Strain along [110] under uniaxial stress as a means of adjusting the volume per atom of PdSe (P4_2/m)

Calculations with PBEsol in VASP were used to find the strain along [110] under uniaxial stress at which PdSe (P4_2/m) has a volume per atom of 19.319 Å³, within 0.008 Å³. Only the settings -3.6, -2.4, -1.2 and 0 % can be computed.

The first run, at -1.2 %, gave 19.436 Å³. So far the result is too high. It is known that stretching a crystal usually gives it more volume. The search therefore moves to -2.4 %. There the value is 19.380 Å³.

From the last two runs, a linear estimate puts the target at about -3.7 %. The run at the nearest setting, -3.6 %, yielded 19.322 Å³. This lies within the tolerance of the target value. No further runs are needed.